# Identifying a crystal of specified elastic constant C11 among crystals of space group P-6m2 that contain sulfur

The task is to identify which of 8 crystals of space group P-6m2 that contain sulfur has an elastic constant C11 of 98.0 GPa, within 1.0 GPa. The elastic constant C11 is calculated with PET-OMat-S+D3(BJ) in UPET, one candidate at a time.

The volume per atom of each candidate is known from earlier calculations and is listed below.

| candidate | volume per atom (Å³) |
|---|---|
| Sr3Se2S | 29.1 |
| GaTlSeS | 25.9 |
| WMo3Se2S6 | 18.1 |
| Al2SeS | 22.9 |
| GaInSeS | 25.3 |
| GaTlS2 | 24.5 |
| Ga2TeS | 25.7 |
| InS | 26.2 |

For crystals of space group P-6m2 that contain sulfur, earlier results indicate that the elastic constant C11 is mostly lower where the volume per atom is larger. This trend is used to choose the next candidate.

For GaTlSeS, the first candidate, the elastic constant C11 comes out as 70.1 GPa. As the result falls short of the target, the next candidate should have a smaller volume per atom. GaTlS2, at 24.5 Å³, is chosen and yields 77.9 GPa. The value is below the target. A smaller volume per atom is therefore sought, and Al2SeS (22.9 Å³) is calculated next, giving 97.4 GPa. It is thus the crystal that was sought, and the search ends here.